Screening crystals that contain molybdenum for a target minimum direct gap

This memo tracks a search over 11 crystals that contain molybdenum. Target minimum direct gap: 1.79 eV, within 0.03 eV. Runs use WC in GPAW, one crystal at a time. The input structures had already been relaxed using PBE+D3(BJ). The search starts from the known mean atomic mass of each crystal, listed here.

| candidate | mean atomic mass (u) |
|---|---|
| MoS2 (R3m) | 53 |
| WMoTeSe3 (P3m1) | 107 |
| MoSeS (R3m) | 69 |
| MoTeSe (R3m) | 101 |
| CdMoTeO6 (P-42_1m) | 48 |
| MoTeSe (P-3m1) | 101 |
| WMo3S8 (P-6m2) | 61 |
| Mo4Te2Se5S (P3m1) | 89 |
| Mo2TeSe3 (P3m1) | 93 |
| Mo4SeS7 (Cm) | 57 |
| WMoSe2S2 (P3m1) | 84 |

Earlier results on crystals that contain molybdenum are used here. In that group, the minimum direct gap is mostly smaller where the mean atomic mass is higher.

The first run is on MoTeSe (R3m). It gives 1.29 eV.

The value falls short. A crystal with a lower mean atomic mass should help. WMoSe2S2, at 84 u, gives 1.43 eV.

Below target. Next candidate: MoSeS, whose mean atomic mass is lower at 69 u. Result: 1.65 eV.

The result is below target. We move to a lower mean atomic mass and pick WMo3S8 (61 u). Result: 1.56 eV.

For WMo3S8 the result moved away from the target. The mean atomic mass is a rough guide only. We continue. A lower mean atomic mass is sought because the last value is too low. The candidate MoS2 (53 u) is taken and gives 1.77 eV.

This crystal fits the target 1.79 eV. The search ends here, after five runs.